## Finding the thickness of a film with (10-10) faces that gives CdS (wurtzite) a chosen band gap

This section determines the thickness of a film with (10-10) faces that brings the band gap of CdS (wurtzite) to 1.37 eV within 0.03 eV. The calculations use PBE+D3(BJ) in CP2K 2026.2. The calculations cover only the settings 3.6, 7.1, 10.7 and 14.3 Å.

At 3.6 Å, the starting point, the calculation yields 2.05 eV.

An extreme setting starts the search, and its result exceeds the target. This leaves candidates on one side only. Among them, 10.7 Å comes next and gives 1.48 eV.

The last change points the right way without reaching the target, so we push on to 14.3 Å. There we find 1.37 eV.

The result is close enough to the target of 1.37 eV, so no further run is needed.